### Selecting point defects in crystals that contain molybdenum by their change in volume per atom: a worked example

The question is which of 11 point defects in crystals that contain molybdenum reaches a change in volume per atom of -0.85 %, to within 0.20 %. Each candidate is calculated separately with r2SCAN+D3(BJ), using VASP 6.6.1. Before choosing, we collect what is already known. Earlier calculations provide the distance to the site's neighbours for each candidate:

| candidate | crystal structure | defect | mean distance to neighbours (Å) |
|---|---|---|---|
| Mo4TeSe5S2 | P3m1 | P-doped, cell of 36 atoms | 2.42 |
| MoTeSe | R3m | S-doped, cell of 48 atoms | 2.40 |
| WMo3Se4S4 | R3m | Sb-doped, cell of 24 atoms | 2.74 |
| NbMoSe3S | P3m1 | 25% Ta | 2.52 |
| W3MoTe4Se4 | Pm | 25% Br | 2.61 |
| VMoTe3Se | P3m1 | Br-doped, cell of 24 atoms | 2.61 |
| NbMoSe4 | P-6m2 | 25% Cl | 2.53 |
| Mo2Se3S | P-3m1 | Sn-doped, cell of 36 atoms | 2.64 |
| ReWMo2Se8 | Imm2 | 12.5% P | 2.41 |
| Mo4Se7S | R3m | I-doped, cell of 24 atoms | 2.81 |
| MoSeS | P-3m1 | Sb-doped, cell of 36 atoms | 2.75 |

Among point defects in crystals that contain molybdenum, a larger distance to the site's neighbours mostly goes with a larger change in volume per atom, as earlier results show. We use this to choose among the candidates.

We start with NbMoSe3S with 25% Ta, which gives 0.06 %.

The result is above the target. The next choice is a crystal with a smaller distance to the site's neighbours: P-doped Mo4TeSe5S2, at 2.42 Å. It gives -0.47 %.

To lower the result, we choose a smaller distance to the site's neighbours. The candidate S-doped MoTeSe (2.40 Å) gives -0.76 %.

This result is within the tolerance, so this is the crystal being sought.